I look for an ionisation energy of 6.23 eV, within 0.05 eV, among 8 films that contain sodium. The calculations are done with WC in GPAW 26.7.0, one crystal at a time. I should add that the structures themselves were relaxed earlier with PBEsol, not with the method used for these values.

I start from the band gap of the candidates, which is known from earlier calculations:

| candidate | crystal structure | film | band gap (eV) |
|---|---|---|---|
| Na3PSeS3(001) | – | 14 Å, Se at the surface | 2.13 |
| NaLiAl2O4(010) | C2/m | 7.1 Å | 3.18 |
| Na3PTeS3(001) | – | 14 Å, Te at the surface | 1.64 |
| NaBiS2(11-20) | R-3m | 6.0 Å | 0.49 |
| Na3Bi(0001) | P6_3/mmc | 9.6 Å | 0.18 |
| Na3PS3O(001) | – | 14 Å, O at the surface | 2.40 |
| NaCl(110) | rock salt | 11.9 Å | 4.35 |
| Na3PS4(001) | – | 14 Å, S at the surface | 2.37 |

Among films that contain sodium, a larger band gap has mostly gone with a higher ionisation energy in earlier results, so I let that steer the search.

My first choice is Na3PS3O(001), with a result of 4.83 eV.

The value falls short, so I look for a larger band gap and pick NaCl(110), at 4.35 eV. Its result is 6.26 eV.

The result for NaCl(110) is 6.26 eV, which meets the target of 6.23 eV after two runs.